Band gap of AlInO3 (R32) as a function of strain along [1-100] under uniaxial stress

Calculations with LDA in CP2K locate the strain along [1-100] under uniaxial stress that brings the band gap of AlInO3 (R32) to 2.21 eV, within 0.01 eV. The calculations use structures relaxed earlier with PBEsol. Values exist only at -1.5, 0, +1.5 and +3 %, with no intermediate settings.

The first run, at 0 %, gives 2.39 eV.

The value is too high, and one run does not show which way to go, so -1.5 % is tried next: 2.44 eV.

The last step went the wrong way, so +1.5 %, on the other side, is next, giving 2.31 eV.

By a straight line through the two latest runs, the target lies at about +3.8 %, so +3 % is next, giving 2.22 eV.

As this lies within the tolerance, no further runs are needed. The search took four runs.